GePbC2 (P-4m2): finding the strain along [110] under uniaxial stress that gives the wanted transverse strain

I want to know at which strain along [110] under uniaxial stress the transverse strain of GePbC2 (P-4m2) reaches -0.535 %, within 0.060 %. I answer this with PBEsol calculations in VASP. The available runs cover -2, -1, +1 and +2 % and nothing in between.

The run at -2 % comes out at 0.622 %.

With the value too high, I used what is known from physics: a crystal that is stretched in one direction usually shrinks across it. That pointed me to -1 %, and the run gave 0.304 %.

Drawing a straight line through the last two results puts the target at about +1.6 %. At +2 %, the nearest setting I can use, the result is -0.570 %.

So the answer is +2 %, where the value is -0.570 %, close enough to -0.535 %. I needed three runs.